For Cu6Hg3As4S12 (R3), which strain along [0001] under uniaxial stress gives a mean nearest-neighbour distance of 2.296 Å, within 0.001 Å? Each run is a PBEsol calculation in VASP 6.6.1. Only the following settings are available: -1.5, 0, +1.5 and +3 %.

At 0 %, the first run gives 2.301 Å.

Because stretching a crystal usually moves its atoms apart and the current value is too high, the next setting to try is −1.5 %. This yields 2.296 Å.

The result is close enough to the target 2.296 Å. No further run is needed.